**How to search crystals of four elements for a target transverse speed of sound**

Among 11 crystals of four elements, we look for one whose transverse speed of sound comes to 2.388 km/s, allowing 0.040 km/s either way. We calculate the transverse speed of sound with PBEsol+D3(BJ) in SIESTA, one crystal at a time.

Before we begin, it helps to look at the volume per atom of each candidate. The values come from earlier calculations and are shown below.

```
candidate   structure  volume per atom (Å³)
Ca8Bi4SO         Cmmm                 26.95
Zn4Te2SeS       P-42m                 24.17
Zn4CdSe3S2      I-4m2                 22.04
MgZnIn4S8       F-43m                 21.64
SrBiSbO6         P312                 15.30
Mg2HgTe2Se      I-4m2                 30.80
AlHgAsSe          R3m                 24.99
Ba2AgSbO6        I4/m                 14.27
Cu2HgSnSe4        I-4                 24.23
AlGaPN            R3m                 14.90
MgZnGe2As4        I-4                 23.20
```

Earlier results for crystals of four elements show that those with a larger volume per atom mostly have a lower transverse speed of sound. We can use this to guide our choice among the candidates.

We start with Zn4Te2SeS, whose transverse speed of sound comes out as 2.063 km/s. Since the value is too low, a crystal with a smaller volume per atom is chosen next. This is MgZnIn4S8, with 21.64 Å³, and it gives 2.367 km/s. That is within the tolerance, which means we have found the crystal we wanted.